## Exercise: finding a target degree of spin polarisation near the Fermi level among crystals of two elements

The task is to find, among 12 crystals of two elements, one with a degree of spin polarisation near the Fermi level of 75.59 % within 2.00 %. Candidates are calculated one after another using PBE+rVV10L in VASP 6.6.1. Before these calculations, all structures were relaxed using PBE. We already know the mean atomic mass of all the candidates. The values are listed below.

```
candidate            mean atomic mass (u)
FeCo (Cmmm)                          57.4
TaMn (Cmmm)                         117.9
MnGa (P4/mmm)                        62.3
ScCo2 (cubic Laves)                  54.3
AlFe (CsCl type)                     41.4
FeCu4 (R-3m)                         62.0
FePd4 (R-3m)                         96.3
FeCo (CsCl type)                     57.4
CrSb (NiAs type)                     86.9
FeAu4 (R-3m)                        168.7
FeCo (R-3m)                          57.4
CoCu (R-3m)                          61.2
```

Earlier results for crystals of two elements show that those with a higher mean atomic mass mostly have a lower degree of spin polarisation near the Fermi level, and we use this to guide the choice.

1. For FeCo (R-3m), the first candidate, the calculated degree of spin polarisation near the Fermi level is 66.60 %.
2. This is too low, so the next candidate should have a lower mean atomic mass: AlFe, with 41.4 u. It gives 76.38 %.

This is the crystal we were looking for, so the search stops here.